To find the thickness of a film with (11-20) faces at which GaAlAs2 (P3m1) has a minimum direct gap of 1.338 eV (within 0.040 eV), I did a series of PBEsol runs with VASP 6.6.1. The calculations can only be run at 4, 8, 12 and 16 Å.

The first run, at 8 Å, gave 1.627 eV. Too high, then, though from one point there's no telling which way to go. I therefore did a second run at 4 Å, which came out at 1.873 eV.

The result got worse rather than better, so I tried the opposite direction with a run at 16 Å, which gave 1.167 eV. As the target is bracketed by the runs at 8 Å and 16 Å, I chose a point in between, 12 Å, which gave 1.347 eV. That falls within the tolerance, so no further runs were needed.